### Search over strain along [001] under uniaxial stress for the volume per atom of NaBiO2 (C2/c)

Search over strain along [001] under uniaxial stress for NaBiO2 (C2/c). Goal: volume per atom = 15.40 Å³ within 0.01 Å³. Runs: PBE+D4, CP2K. Runs are available only at -1.5, -0.75, 0, +0.75 and +1.5 %.

At 0 %: 15.44 Å³.

Because stretching a crystal usually gives it more volume, a value that is too high calls for a step toward -0.75 %. Run at -0.75 %: 15.40 Å³.

That meets the tolerance. No further runs needed.